**Searching over strain along [010] under uniaxial stress for a target volume per atom in Ba3HfTi2O9 (Pmm2)**

The task is to find the strain along [010] under uniaxial stress at which Ba3HfTi2O9 (Pmm2) has a volume per atom of 13.942 Å³. A result within 0.008 Å³ counts. We use SevenNet-0 in SevenNet. Runs are possible at -1.6, -0.8, 0, +0.8 and +1.6 %, and at no other setting.

We begin with a run at 0 %. It returns 13.983 Å³.
We are too high at the moment. Recall that stretching a crystal usually gives it more volume. This points us to -0.8 %, which gives 13.946 Å³.
That is within the tolerance, so the search ends.